## Searching films with (110) faces that contain molybdenum for a target surface energy

The aim was to find, among 9 films with (110) faces that contain molybdenum, a crystal whose surface energy equals 2.8 J/m² to within 0.1 J/m². Each candidate was calculated in turn using MACE-MPA-0 in MACE. The mean nearest-neighbour distance of each candidate, as obtained in earlier calculations, appears in the table below.

```
candidate	crystal structure	film	mean nearest-neighbour distance (Å)
FePt2Mo(110)	P4/mmm	7.7 Å	2.65
WMoSi4(110)	C2/m	11.9 Å	2.55
TiMoN(110)	I4_1md	5.9 Å	2.00
W4Mo(110)	C2/m	12.7 Å	2.69
W2Mo3(110)	C2/m	12.6 Å	2.68
Ni2Mo(110)	Immm	6.3 Å	2.57
TaMo2(110)	Fmmm	6.6 Å	2.64
W2MoSi6(110)	Fmmm	7.9 Å	2.47
WMoN(110)	P2/m	4.9 Å	2.06
```

Earlier data for films with (110) faces that contain molybdenum suggest that the mean nearest-neighbour distance and the surface energy vary together: where the mean nearest-neighbour distance is larger, the surface energy is mostly higher as well. The choice of candidates followed this pattern.

1. The first candidate, Ni2Mo(110), gave a surface energy of 2.3 J/m².
2. Since the value was too low, W4Mo(110) was calculated next, its mean nearest-neighbour distance of 2.69 Å being larger. The result was 3.6 J/m².
3. Joining the last two results by a straight line gives a mean nearest-neighbour distance of approximately 2.62 Å for the target. The candidate nearest to this, TaMo2(110) (2.64 Å), returned 3.2 J/m².

On the basis of the results obtained so far and the rule that guided the search, the sought crystal should have a mean nearest-neighbour distance between 2.57 Å and 2.64 Å. None of the untried candidates falls within this range. The closest value found was that of TaMo2(110), at 3.2 J/m².